This section determines the share of Cl replaced by Br for which CsSrCl3 (Cm) has a mean nearest-neighbour distance of 3.00 Å, with a tolerance of 0.01 Å. The calculations were done with VASP 6.6.1 at the PBEsol level. Calculations are available only at the following settings: 0, 33.3, 66.7 and 100 %.

The first run, at 100 %, gives 3.12 Å.

Run 1 was made at an extreme setting. Its result exceeds the target, which leaves the settings on one side as the only candidates. 33.3 % follows and yields 3.00 Å. The result is within the tolerance, so no further runs are needed. Total: two runs.